**Search over the pressure for a target mean nearest-neighbour distance of GaInS2 (P-6m2)**

The pressure at which the mean nearest-neighbour distance of GaInS2 (P-6m2) reaches 2.4348 Å, within 0.0009 Å, is sought by calculations with PBE+D3(BJ) in the unnamed code. Calculations are available for 0, 0.5, 1, 1.5 and 2 GPa only.

A first run at 0 GPa gives 2.4417 Å. The result is too high, and pressure usually brings the atoms closer together. The next setting is therefore 0.5 GPa, for which 2.4368 Å is obtained.

The last step went the right way but not far enough, so 1 GPa, further on, is tried next. It gives 2.4322 Å. The target of 2.4348 Å falls between the results for 0.5 GPa and 1 GPa, which are adjacent settings, yet neither result is within the tolerance. 0.5 GPa comes closest, at 2.4368 Å. A straight line between the two results gives about 0.72 GPa.